Our question concerns Si2Ge (P-3m1): what biaxial strain in the (0001) plane brings its in-plane stress to -1.98 GPa, give or take 0.40 GPa? To find out, we run PBEsol calculations in VASP. Only -2, -1, +1 and +2 % are available as settings for the runs, and any answer must be chosen from among them.

At +2 %, where we start, the calculation gives 3.79 GPa. Our current result is too high, and we know that more stretching needs more tensile stress. This tells us which side of the range to search, and the next run, with -1 %, gives -2.13 GPa. Since the value now falls within the tolerance, no further runs are needed, and the search finishes after two runs. For an exact value of -1.98 GPa, interpolation between the runs gives a setting of about -0.92 %.